## Target volume per atom of AlGaO3 (Pmn2_1): scan over biaxial strain in the (001) plane

Calculations with PBE in SIESTA 5.4.2 were run for AlGaO3 (Pmn2_1) to find the biaxial strain in the (001) plane giving a volume per atom of 13.59 Å³, within 0.03 Å³. Runs were limited to -1, -0.5, 0, +0.5 and +1 %, and the answer was sought among these settings only.

We started at -0.5 %, which gave 13.72 Å³. The result was too high, and it is known that stretching a crystal usually gives it more volume. The search therefore moved to -1 %, which gave 13.58 Å³. This was close enough to the target, and we stopped the search at that point.